The question is which of 14 crystals that contain cobalt has a transverse speed of sound of 1.63 km/s, within 0.07 km/s. The transverse speed of sound is calculated for one candidate at a time with PBEsol in VASP 6.6.1. Values of volume per atom known from earlier calculations are listed below for each candidate:

```
candidate           volume per atom (Å³)
CoNiRu2 (Pmmm)                    11.841
Ti3Co4Pt (R-3m)                   12.392
TaCo3 (Cu3Au type)                11.548
MnCo2Ge (Heusler)                 11.290
Al5CoNi4 (P4/mmm)                 11.635
MnCo2Si (Heusler)                 10.741
LiCoSe2 (R-3m)                    16.372
FeCo2Pt (Pmmm)                    11.910
Fe2CoGe (F-43m)                   11.167
Co3NiSi3Ge (R3)                   11.015
Co2Mo (P6_3/mmc)                  11.534
CoSi (C2/m)                       10.601
CoNiSi4 (P4/mmm)                  12.645
CdCoO2 (P-4m2)                    13.427
```

For crystals that contain cobalt, earlier results show that a larger volume per atom mostly goes with a lower transverse speed of sound. This was used to guide the choice. Ti3Co4Pt was calculated first and gives 2.64 km/s. This is too high, so a crystal with a larger volume per atom is taken next: CdCoO2, with a volume per atom of 13.427 Å³. It gives 1.62 km/s. With the target of 1.63 km/s matched within tolerance, the search ends at this crystal after two runs.